This search looks for the biaxial strain in the (001) plane at which Bi4Te3Se3 (Pm) has a volume per atom of 29.708 Å³, within 0.030 Å³. Each run uses SevenNet-0+D3(BJ) in SevenNet 0.13.0. Runs are available only at 0, +0.5, +1 and +1.5 %.

The first run, at +1 %, gives 29.770 Å³.

The last result was too high. The next setting was chosen on the side indicated by a known effect. That effect is that stretching a crystal usually gives it more volume. With 0 %, the value is 29.499 Å³.

The target lies between the results at 0 % and +1 %. The next run is at +0.5 %, between them. It gives 29.633 Å³.

The search ends without a match. The target of 29.708 Å³ falls between the results for +0.5 % and +1 %. These are adjacent settings. Neither is within the tolerance. +1 % comes closest, at 29.770 Å³. Interpolating linearly gives about +0.77 %.